# Finding the isotropic strain that gives AgInTe2 (chalcopyrite) the wanted shortest interatomic distance

Here's the question: at which isotropic strain does the shortest interatomic distance of AgInTe2 (chalcopyrite) reach 2.753 Å, to within 0.005 Å? We answer it with PBE calculations in the unnamed code. Before guessing, remember that the setting can only be -3, -2.25, -1.5, -0.75 and 0 %, because those are the runs we are able to do.

At 0 %, the first calculation comes out at 2.813 Å. Here is the reasoning. The value is too high, and stretching the lattice lengthens the bonds. Following that, we pick −1.5 % and get 2.766 Å. Drawing a straight line through these two points, the target falls at roughly −1.91 %. We go to −2.25 %, the closest setting we can use, and get 2.743 Å. Between −2.25 % and −1.5 % the result crosses 2.753 Å, but those are neighbouring settings and neither lands within the tolerance. We stop here. The best we have is −2.25 %, giving 2.743 Å, and a linear estimate puts the crossing at about −1.92 %.

To keep track, the table below lists every run in the order we made them.

```
strain (%)	shortest distance (Å)
0	2.813
-1.5	2.766
-2.25	2.743
```